**Screening crystals of space group R3m by minimum optical phonon frequency**

Calculations with PBEsol in VASP 6.6.1, made for one candidate at a time, are to find which of 14 crystals of space group R3m has a minimum optical phonon frequency of 86.37 cm⁻¹, within 3.00 cm⁻¹. For each candidate the mean nearest-neighbour distance is already known from earlier work of this kind and appears in the table that follows.

| candidate | mean nearest-neighbour distance (Å) |
|---|---|
| In4SbP3 | 2.57 |
| In5Sb3AsP | 2.68 |
| Al2Ga2Sb3As | 2.58 |
| MgZn3O4 | 1.97 |
| CuSbSeO | 2.25 |
| Cd4HgSe4S | 2.61 |
| MgHgS2 | 2.47 |
| ZnBe3Te4 | 2.45 |
| NbAg3Te3Se | 2.60 |
| HfSiGe4N8 | 1.93 |
| Zn3Cd2TeS4 | 2.40 |
| Si3Ge4Sn3 | 2.50 |
| NaNbO3 | 2.02 |
| AlGaIn3P5 | 2.43 |

For crystals of space group R3m, previous results indicate that the minimum optical phonon frequency is mostly lower where the mean nearest-neighbour distance is larger. The search uses this to select candidates. First, HfSiGe4N8 is calculated. Its minimum optical phonon frequency comes out as 144.09 cm⁻¹. Too high a result calls for a larger mean nearest-neighbour distance. The choice falls on Zn3Cd2TeS4, whose mean nearest-neighbour distance is 2.40 Å, and it gives 20.69 cm⁻¹. Since the value is too low, NaNbO3 is chosen next for its smaller mean nearest-neighbour distance of 2.02 Å. It yields 86.92 cm⁻¹. The value matches 86.37 cm⁻¹ within the tolerance, so this is the crystal sought.